Which of 9 crystals that contain copper has a minimum optical phonon frequency of 99 cm⁻¹, within 5 cm⁻¹? To answer this, the minimum optical phonon frequency was calculated for one candidate at a time with LDA in GPAW. Listed below is the volume per atom for each candidate, as known from earlier calculations.

| candidate | volume per atom (Å³) |
|---|---|
| Li2CuAs (Heusler) | 12.60 |
| Ti2CuRu (P4/mmm) | 13.62 |
| Al2CoCu (P4/mmm) | 11.71 |
| TiAlCu (I4mm) | 13.65 |
| TiCu (P4/nmm) | 13.38 |
| Al2NiCu (P4/mmm) | 11.87 |
| TiTaCu2 (Heusler) | 13.88 |
| CuI (P4/nmm) | 24.19 |
| Be2CuAs2 (P-3m1) | 13.74 |

In earlier results for crystals that contain copper, a larger volume per atom usually came with a lower minimum optical phonon frequency. Candidates were selected with this in mind. The search opens with Al2NiCu, whose minimum optical phonon frequency comes out at 154 cm⁻¹. Too high. A crystal with a larger volume per atom is chosen, TiTaCu2 (13.88 Å³), and gives 132 cm⁻¹. As the value is above the target, CuI is chosen next for its larger volume per atom of 24.19 Å³, and it gives 15 cm⁻¹. No crystal meeting the criterion was found. Taken together, the computed results and the search rule place the required volume per atom between 13.88 Å³ and 24.19 Å³, and none of the candidates not yet computed lies in this window. The nearest value obtained was 132 cm⁻¹, for TiTaCu2.